Which of 16 crystals that contain chlorine has a density of 4.68 g/cm³, within 0.10 g/cm³? Calculations in VASP 6.6.1 with PBEsol answer this, one candidate after another.

The mean atomic mass of all candidates is already available. It is listed below.

| candidate | structure | mean atomic mass (u) |
|---|---|---|
| Cs4IClF2 | P4/m | 91.50 |
| Li2BrCl | Pmc2_1 | 32.31 |
| LaBrCl2 | Pm | 72.43 |
| Cs2LiYCl6 | Fm-3m | 57.44 |
| RbBr2Cl | P4/mmm | 70.18 |
| CdBiS2Cl | Pnma | 84.19 |
| KBe2BCl2O3 | R32 | 20.76 |
| Ca10As5Br4Cl | R-3m | 56.52 |
| Li2Cl3 | R-3c | 24.05 |
| Rb2LiInCl6 | Fm-3m | 50.54 |
| Rb3AgCl4 | Pm-3m | 63.26 |
| CsRbSCl6 | P4/nmm | 51.46 |
| Li4H8IBr2ClO4 | Pm | 21.10 |
| SrCaAsCl | Pmmm | 59.52 |
| La2Br3Cl3 | Pm | 77.99 |
| Ba2AsCl | R-3m | 96.26 |

For crystals that contain chlorine, earlier results link mean atomic mass and density. When the mean atomic mass is higher, the density is mostly higher as well. This guides the search. First, SrCaAsCl is calculated. Its density is 3.59 g/cm³. The result is too low. The search moves to a higher mean atomic mass. The next candidate is CdBiS2Cl, at 84.19 u. It yields 6.02 g/cm³. Drawing a straight line through the two latest results gives a mean atomic mass of about 70.59 u. The nearest candidate left is RbBr2Cl, with a mean atomic mass of 70.18 u. Its result is 2.80 g/cm³. The last two results define a straight line. That line reaches the target at a mean atomic mass of about 78.36 u. Of the candidates left, La2Br3Cl3 is nearest (77.99 u). It yields 4.65 g/cm³. This is within the tolerance of the target. This crystal is the one we were looking for.